# The ionisation energy of films that contain aluminium and the search for a target value

This search looked for a crystal among 9 films that contain aluminium with an ionisation energy of 5.664 eV, within 0.040 eV. The ionisation energy was computed one candidate at a time, with PBE+D3(BJ) in VASP. All crystals had first been relaxed with r2SCAN, and these structures were then used for the calculations.

The table below lists the band gap of each candidate, taken from earlier calculations.

```
candidate          crystal structure    film  band gap (eV)
Al4GaSb5(11-20)                  R3m   4.3 Å          1.400
Al4Sb3As(11-20)                  R3m  10.7 Å          0.607
AlGa2InSb4(11-20)                R3m  11.0 Å          0.589
Al5AsP4(100)                    Imm2   3.9 Å          2.253
AlGa2Sb2As(100)                 Imm2   8.6 Å          0.507
Al5SbAs3P(11-20)                 R3m   8.1 Å          0.979
AlGaIn4As6(010)                   Cm  18.9 Å          0.515
AlGaInAs3(11-20)                P3m1   4.1 Å          1.756
AlInSbP(11-20)                   R3m  10.8 Å          0.847
```

Among films that contain aluminium, a larger band gap had mostly come with a higher ionisation energy in earlier results, so this trend was followed when picking candidates. First, Al5SbAs3P(11-20) was calculated, giving an ionisation energy of 5.154 eV. The value was too low. The next candidate therefore had a larger band gap: AlGaInAs3(11-20), with 1.756 eV, which gave 5.345 eV. This was too low, so a crystal with a larger band gap was chosen next: Al5AsP4(100), whose band gap was 2.253 eV. It gave 5.960 eV. After three runs, the search ended without a match. Based on the results so far and the rule that guided the search, the wanted crystal should have had a band gap between 1.756 eV and 2.253 eV, but none of the untried candidates fell in that range. The closest result was that of Al5AsP4(100), at 5.960 eV.